**Searching crystals of space group P1 for a set maximum atomic spin moment**

Of 12 crystals of space group P1, we looked for one with a maximum atomic spin moment of 1.835 μB to within 0.100 μB, calculating the maximum atomic spin moment with PBE in the unnamed plane-wave code for one candidate at a time.

From earlier calculations, the candidates had the following values of volume per atom:

| candidate | volume per atom (Å³) |
|---|---|
| Na3LiFe4O8 | 13.178 |
| Fe2NiPdPt2 | 13.826 |
| TiVP4O14 | 13.361 |
| Co2NiCu3Ir2 | 12.404 |
| Fe4Ni3PdPt4 | 13.439 |
| Fe4NiPd3Pt4 | 14.218 |
| Ti3WO8 | 10.103 |
| Ti2TaVO8 | 10.998 |
| Na3LiFe4S8 | 22.287 |
| MnZnO2 | 12.666 |
| V3WO8 | 9.852 |
| Li2CuWMoO8 | 11.285 |

Among crystals of space group P1, earlier results had shown that the maximum atomic spin moment was mostly larger where the volume per atom was larger. We used this to pick candidates.

1. First, V3WO8 was calculated and gave 1.253 μB.
2. To bring the value up, we picked Li2CuWMoO8, with a larger volume per atom of 11.285 Å³, and obtained 0.592 μB.
3. Against the rule, the result for Li2CuWMoO8 was further from the target. Factors other than the volume per atom played a part, and the search went on. Since the result was too low, we chose Fe4NiPd3Pt4, with a larger volume per atom of 14.218 Å³. It gave 3.096 μB.
4. The linear estimate pointed to a volume per atom of about 12.741 Å³. Among the remaining candidates, MnZnO2 was nearest with 12.666 Å³, and it gave 3.775 μB.
5. The result for MnZnO2 moved away from the target, against the rule of thumb, so the volume per atom was not all that counted. The search went on. To bring the value down, we picked Co2NiCu3Ir2, with a smaller volume per atom of 12.404 Å³, and obtained 1.832 μB.

This was the crystal being looked for, and the search ended there.